## Dependence of the density of Ba2HfTiO6 (P4/mmm) on strain along [100] under uniaxial stress

Calculations with PET-MAD-S 1.6 in UPET are used to find the strain along [100] under uniaxial stress at which Ba2HfTiO6 (P4/mmm) attains a density of 7.262 g/cm³, to within 0.004 g/cm³. Calculations are available only at the settings -1, -0.5, 0, +0.5 and +1 %.

At 0 %, the initial run gives 7.244 g/cm³. The value obtained so far is too low. Since stretching a crystal usually lowers its density, the next run uses -0.5 %, which gives 7.264 g/cm³. This satisfies the tolerance, which concludes the search.